We look for the biaxial strain in the (100) plane that brings the minimum direct gap of ZrSi2GeO8 (P2/m) to 1.540 eV. A deviation of 0.009 eV is allowed. The method is PBE, in Quantum ESPRESSO. We can run the calculation at -2, -1, 0, +1 and +2 % only.

We begin at -1 % and get 1.434 eV. Too low. One point cannot show the direction. We try 0 % and get 1.476 eV.

This moved toward the target, but not far enough. The next run is at +1 %. It gives 1.524 eV. The value moved toward the target but did not reach it. A run further on, at +2 %, gives 1.569 eV. No available setting hits 1.540 eV. It lies between the results for +1 % and +2 %, and both are outside the tolerance. The best is +1 %, with 1.524 eV. A straight line between the two results gives about +1.4 %.